### Search over strain along [110] under uniaxial stress for a target Debye temperature of ScAlN2 (P4/mmm)

The aim was to find the strain along [110] under uniaxial stress at which the Debye temperature of ScAlN2 (P4/mmm) reached 996.41 K, within 1.00 K. Each run was a PBEsol calculation in Quantum ESPRESSO. Runs were possible only at 0, +1.2, +2.4 and +3.6 %.

The first run, at +1.2 %, gave 988.36 K. The result lay below the target, and a second point was needed to find the direction. At +3.6 % the value was 967.58 K. From the last two runs, a linear estimate placed the target near +0.3 %. The closest setting that could be used was 0 %, where the value was 997.09 K. Since this lay within the tolerance, the search was complete.